# Finding the share of Cd replaced by Zn that gives CdTe (zinc blende) a desired maximum zone-centre vibration frequency

The question here is at which share of Cd replaced by Zn the maximum zone-centre vibration frequency of CdTe (zinc blende) reaches 180 cm⁻¹, within 2 cm⁻¹. Calculations with PBEsol in VASP are used to answer it. Calculations are available only at the following settings: 0, 25, 50, 75 and 100 %.

A first calculation at 100 % yields 184 cm⁻¹. Starting at the limit of the range, the first run gave too high a value. The remaining settings all lie on one side of it. Of these, 50 % comes next. Its run gives 169 cm⁻¹. A straight line through the last two runs reaches the target at about 87 %. The nearest available setting is 75 %, which gives 175 cm⁻¹. Neither 75 % nor 100 % gives a result within the tolerance, although the target of 180 cm⁻¹ lies between their results. Since they are neighbouring settings, there is nothing left to try. We report 100 % as the closest, with 184 cm⁻¹, and note that a straight line between the two results reaches the target near 89 %.